Search over pressure for a target change in volume per atom in WGeO5 (I4mm)

This search looks for the pressure that brings the change in volume per atom of WGeO5 (I4mm) to -1.04 % within 0.20 %. All runs use PBE in CP2K. The available settings were limited to 1.5, 3, 4.5 and 6 GPa.

The first run, at 6 GPa, gives -4.43 %. A value below the target came from the very first run, which used an extreme setting. Only the settings on the opposite side are left, and 3 GPa is tried next, giving -2.30 %. The last two runs, joined by a straight line, point to about 1.2 GPa. The run is made at 1.5 GPa, the nearest available setting, with a result of -1.18 %. That result lies close enough to -1.04 %, so no further run is needed.